Pressure needed to reach a target lattice parameter b in H2C11OF4 (P-1)

Using PET-MAD-S 1.6+D3(BJ) in UPET, we determine at which pressure the lattice parameter b of H2C11OF4 (P-1) comes to 4.88 Å, within 0.03 Å. Keep in mind that runs exist only for 0, 2, 4 and 6 GPa, so the answer must be one of these settings.

The search starts at 0 GPa, and the value there is 5.53 Å. The value so far is too high. Since pressure usually shortens the lattice parameters, the next setting to try is 2 GPa, which gives 5.18 Å.

Drawing a straight line through the last two points gives about 3.7 GPa for the target. The nearest setting we can use is 4 GPa. It gives 4.98 Å. The value came closer to the target but did not reach it, so the next run is at 6 GPa, further along. The result is 4.89 Å. The value of 4.89 Å at 6 GPa meets the target of 4.88 Å, so the search is complete after four runs.